**Identifying a crystal with the required density from among crystals of space group R-3m**

This memo sets out a search among 9 crystals of space group R-3m for a density of 9.3 g/cm³ within 0.2 g/cm³, calculating one candidate at a time with MACE-MPA-0 in MACE.

The candidates and their known mean atomic masses are listed below.

```
candidate   mean atomic mass (u)
ZnPtO2                        73
B6Sb                          27
NiCu5O8                       36
Ta2Al3Cu                      84
Ga2CO                         42
Ba2In2HgO6                    73
Mn2GaCdNi4                    66
LaIr3                        179
Pb7Se5S2                     136
```

Past results for crystals of space group R-3m suggest that a higher mean atomic mass mostly means a higher density, and this is used to guide the search. We began with NiCu5O8, which gives 5.8 g/cm³. This is below the target, so a crystal with a higher mean atomic mass was chosen next: Ta2Al3Cu, whose mean atomic mass is 84 u. It gives 9.3 g/cm³. This crystal meets the requirement, and no further candidates need checking.